Matching a target effective electron mass within crystals that contain germanium

The aim is to identify, among 8 crystals that contain germanium, a crystal with an effective electron mass of 0.22 mₑ within 0.01 mₑ, calculating the effective electron mass of one candidate after another with r2SCAN in VASP. Earlier calculations have already provided the minimum direct gap of every candidate, summarised in the table that follows.

| candidate | minimum direct gap (eV) |
|---|---|
| SiGeSnO6 (Cc) | 3.475 |
| GeSnO4 (R-3m) | 2.814 |
| ZrHf2GeO8 (Pm) | 4.619 |
| ZrGe5Pb4 (I-4) | 0.361 |
| SiGeO4 (Fmmm) | 4.859 |
| HfGeO4 (P2_1/c) | 3.311 |
| SiGeO4 (P-6m2) | 4.955 |
| HfGeN2O (I4mm) | 1.308 |

Earlier results for crystals that contain germanium show that those with a larger minimum direct gap mostly have a larger effective electron mass, and this guides the choice of candidates.

First to be calculated is SiGeSnO6, which comes out at 0.40 mₑ.

The value is too high, which points to a smaller minimum direct gap. The next choice, HfGeN2O at 1.308 eV, yields 0.20 mₑ.

Since the result lies below the target, the next candidate should have a larger minimum direct gap. The crystal GeSnO4 (R-3m), with 2.814 eV, gives 0.33 mₑ.

After three runs, the closest result remains that of HfGeN2O, at 0.20 mₑ. The search rule and the values obtained so far indicate that the wanted crystal has a minimum direct gap between 1.308 eV and 2.814 eV, and as no untried candidate lies in that range, the search ends without a match.